This section looks for the share of P replaced by As that gives GaInP2 (Pmc2_1) a lattice parameter c of 6.929 Å, allowing a tolerance of 0.010 Å. The calculations were carried out with PET-OMat-S in UPET. For this part of the report, the only settings that could be modelled were 0, 25, 50, 75 and 100 %.

A first run was made at 75 %, and the result is 6.849 Å.
As the value is too low and the right direction is not yet known, the next run was at 100 %. It gives 6.931 Å.
This lies close enough to the target of 6.929 Å, and the search was therefore stopped after two runs.